# Dependence of the lattice parameter a of Y2CuO4 (I4/mmm) on pressure

The pressure at which Y2CuO4 (I4/mmm) attains a lattice parameter a of 3.779 Å, within 0.002 Å, is sought through calculations with PBEsol in Quantum ESPRESSO. Results are available solely for 0, 2, 4, 6 and 8 GPa.

Run one, at 0 GPa, gives 3.825 Å. The value so far is too high. Since pressure usually shortens the lattice parameters, the next run uses 4 GPa, which gives 3.801 Å. A straight line through the last two runs reaches the target at about 7.7 GPa, and the nearest available setting, 8 GPa, gives 3.780 Å. This is within the tolerance of the target, and the search ends.